## Density of RbMnTe2 (I-4m2) as a function of biaxial strain in the (100) plane

The question is at which biaxial strain in the (100) plane the density of RbMnTe2 (I-4m2) comes to 4.548 g/cm³ to within 0.008 g/cm³. It is answered by calculations with PBE in GPAW. No setting other than 0, +1, +2 and +3 % can be used in the runs.

The first run is made at 0 % and gives 4.655 g/cm³.

At this stage the result is too high, and stretching a crystal usually lowers its density. Setting +1 % is therefore run next. It gives 4.600 g/cm³.

Estimate (straight line through the last two runs): about +1.9 %. Next run at +2 %, nearest available. Result: 4.547 g/cm³.

The value is within the tolerance, which ends the search after three runs.